I want to find which of 10 crystals of space group R3m has an elastic constant C33 of 358.9 GPa, within 10.0 GPa. I calculate the elastic constant C33 for one candidate at a time with SevenNet-l3i5 in SevenNet 0.13.0.

From earlier calculations I already have the mean nearest-neighbour distance of each candidate:

| candidate | mean nearest-neighbour distance (Å) |
|---|---|
| V2CoNiSi8 | 2.355 |
| Si3Sn7 | 2.670 |
| Ti3Co8Mo | 2.468 |
| Si11Ge3 | 2.384 |
| TaNbCo9Mo | 2.480 |
| Zr2VMo2N5 | 2.156 |
| Cd2Sn2C3 | 2.233 |
| GaHgSbS | 2.502 |
| GaB3Sb2P2 | 2.106 |
| Ga2In2Sb3P | 2.622 |

From what I have seen before for crystals of space group R3m, the elastic constant C33 tends to fall as the mean nearest-neighbour distance rises. I pick candidates on that basis. Candidate 1 is Si11Ge3. Result: 151.6 GPa. Too low. I moved to Zr2VMo2N5, whose mean nearest-neighbour distance is smaller (2.156 Å), and got 364.4 GPa. Good enough: this crystal meets the target, and it took two runs.